Calculations with PBEsol in GPAW are used to find out which biaxial strain in the (110) plane brings the mean nearest-neighbour distance of Al2PN (P-4m2) to 2.0612 Å, to within 0.0009 Å. No settings other than 0, +0.8, +1.6 and +2.4 % can be used in the calculations.

The search starts at +0.8 %, where the result is 2.0673 Å. The current result is too high. From physics it is known that stretching a crystal usually moves its atoms apart. Following this, the next run used 0 % and gave 2.0615 Å. This meets the target of 2.0612 Å within the tolerance, and the search ends.